A search over crystals that contain phosphorus for a chosen value of transverse speed of sound

The question is which of 15 crystals that contain phosphorus reaches a transverse speed of sound of 2.30 km/s, within 0.10 km/s. We answer it by calculating one candidate after the other with PBEsol in VASP 6.6.1. Earlier calculations give the following values of volume per atom for the candidates.

```
candidate    structure  volume per atom (Å³)
Ga3In2As2P3        R3m                  23.2
Al2InP3           Imm2                  21.9
Al6Sb2As3P        P31m                  24.4
GaBP2              R3m                  15.6
Al4SbP3            R3m                  22.5
In3As2P           Imm2                  27.3
AlGa2In2P5         R3m                  22.2
MgGeP2           I-42d                  21.9
GaIn3As3P          R3m                  26.2
AlGa2As2P         Imm2                  21.9
Al2B2P3N          Fmm2                  13.4
GaIn3As2P2        Amm2                  25.4
In3BP4           P-43m                  21.2
BPC2              Pmm2                   8.2
Y3InP4           Pm-3m                  21.9
```

To choose the next candidate, we use a trend seen in earlier results for crystals that contain phosphorus: where the volume per atom is larger, the transverse speed of sound is mostly lower.

The first candidate is In3BP4, and its transverse speed of sound comes out as 2.95 km/s.

The result is above the target. We therefore try Ga3In2As2P3, with a larger volume per atom of 23.2 Å³, and obtain 2.81 km/s.

Too high, then, and so the next candidate should have a larger volume per atom. We take Al6Sb2As3P (24.4 Å³) and find 3.05 km/s.

Contrary to the rule of thumb, Al6Sb2As3P took us further from the target. The volume per atom is evidently not the only factor, so we carry on. Since we are above the target, we choose a crystal with a larger volume per atom. In3As2P, at 27.3 Å³, gives 2.30 km/s.

The search is finished, since this crystal comes close enough to 2.30 km/s. It took four runs.